## Finding the biaxial strain in the (100) plane at which W2Mo2Se5S3 (Cm) reaches a target band gap

To find the biaxial strain in the (100) plane that gives W2Mo2Se5S3 (Cm) a band gap of 1.38 eV (within 0.02 eV), I ran a series of GFN1-xTB calculations in tblite. The atomic positions and cell shapes were taken from a prior r2SCAN+D3(BJ) relaxation. The set of settings is fixed at -1, 0, +1 and +2 %, and runs outside that set are not possible.

I started at -1 %, which gives 1.65 eV. The first run used a setting at one end of the range, and its value came out too high. That leaves only the settings on one side, so the next run uses 0 %. It gives 1.54 eV.

A straight line through the last two runs reaches the target at about +1.5 %. The nearest available setting is +1 %, which gives 1.37 eV. That is within tolerance of the target, so the search stops here.